The task is to find, among 13 crystals that contain aluminium, one with a band gap of 1.19 eV, give or take 0.20 eV. Candidates are calculated one by one with G0W0@HSE06 in VASP 6.6.1. Before any of these values were calculated, the structures were relaxed using PBEsol. What we do know beforehand is the mean atomic mass of every candidate, as follows.

```
candidate            mean atomic mass (u)
ZnAlGaO4 (Imma)                        32
Al2InBN4 (P3m1)                        29
NbAlF8 (Amm2)                          27
Al2GaInN4 (P3m1)                       37
ScAl2InN4 (P3m1)                       34
YAl2InN4 (P3m1)                        39
Al3In2As4P (Imm2)                      64
MgZnAl2Ga2O8 (Imm2)                    29
AlGaTl2Se4 (I-42m)                    103
Al2AsP (Pmn2_1)                        40
AlCd2AgS4 (I-42m)                      61
AlTlSe2 (I4/mcm)                       97
MgAlGaO4 (Imma)                        26
```

Earlier results for crystals that contain aluminium show that those with a higher mean atomic mass mostly have a smaller band gap, which helps to guide the choice. The first candidate is Al2GaInN4, with a band gap of 2.76 eV. To bring the value down, the next choice has a higher mean atomic mass: AlCd2AgS4, at 61 u, giving 2.88 eV. The result for AlCd2AgS4 is further from the target than before, against the rule of thumb, which means the mean atomic mass does not tell the whole story. The search goes on regardless. Since the value is above the target, a crystal with a higher mean atomic mass comes next. AlTlSe2, whose mean atomic mass is 97 u, yields 1.29 eV. This crystal is the one the search set out to find.